Among 9 crystals of space group Amm2, we search for one whose effective electron mass equals 0.395 mₑ to within 0.020 mₑ. Each candidate is calculated in turn with r2SCAN in VASP 6.6.1.

For each candidate, the table below lists the band gap obtained in earlier calculations.

```
candidate   band gap (eV)
CrMoO6               1.75
YSc2Al3N6            1.30
KZr2AlO6             3.63
Sc2AlGaAs4           0.88
PbZrO3               3.09
Li5PS4Cl2            3.16
Al4Sb3As             0.85
SrTi3Pb2O9           2.40
ScInN2               1.19
```

The choice of candidates is guided by earlier results for crystals of space group Amm2, in which a larger band gap usually came with a larger effective electron mass.

The first candidate is Li5PS4Cl2, and its effective electron mass comes out as 1.181 mₑ. Being above the target, this result leads us to Al4Sb3As, which has a smaller band gap of 0.85 eV. The calculation returns 0.153 mₑ. Fitting a straight line to the last two results places the target at a band gap of about 1.39 eV. Among those left, YSc2Al3N6 with 1.30 eV comes closest, and the calculation returns 0.426 mₑ. Drawing a straight line through the two most recent results, the target corresponds to a band gap of roughly 1.25 eV. Of the candidates left, ScInN2 (1.19 eV) is nearest, and its result is 0.404 mₑ. With ScInN2 at 0.404 mₑ, the target is met.